In this exercise, the minimum direct gap of 12 crystals that contain zinc is calculated candidate by candidate with HSE06@PBE in GPAW 26.7.0, until one is found at 3.1 eV within 0.1 eV. All structures entered the calculations in the form obtained from an earlier relaxation with r2SCAN. The table below gives the mean atomic mass of every candidate, which is known beforehand.

```
candidate	mean atomic mass (u)
Mg3Zn5Te8 (Pm)	89
HfZn2SnO6 (R3)	52
ZnAg2O4 (I4_1/a)	49
CaMg2ZnCd2S6 (Cm)	48
ZnPt3O6 (Cmmm)	75
CaZnO2 (R3m)	34
Zn2SeS (R3m)	60
Mg3Zn5Se8 (Pm)	64
ZnGeO3 (R3c)	37
Zn4SeS3 (P3m1)	55
ZnSiPbSe4 (I-4)	88
ZnSnPbSe4 (I-4)	101
```

The choice is guided by a tendency seen in earlier results for crystals that contain zinc: a higher mean atomic mass mostly goes with a smaller minimum direct gap. The search starts at Zn4SeS3, whose calculated minimum direct gap is 2.7 eV. This is too low, so a crystal with a lower mean atomic mass is taken next: ZnAg2O4, with a mean atomic mass of 49 u. It gives 2.3 eV. Contrary to the guide, the value for ZnAg2O4 departs from the target. The mean atomic mass does not account for everything, and the search is continued. As the result is too low, we proceed to CaZnO2, whose mean atomic mass of 34 u is lower. The calculation gives 3.3 eV. Joining the last two results by a straight line, we expect the target at a mean atomic mass of roughly 37 u. Among the candidates left, ZnGeO3 (37 u) is nearest, and its result is 3.6 eV. For ZnGeO3, the value moved away from the target rather than toward it. The mean atomic mass is therefore not the only factor, and the search goes on. Since the value is too high, the next candidate should have a higher mean atomic mass. We choose CaMg2ZnCd2S6 (48 u), which gives 3.1 eV. The target is met by CaMg2ZnCd2S6, at 3.1 eV. In all, five runs were needed.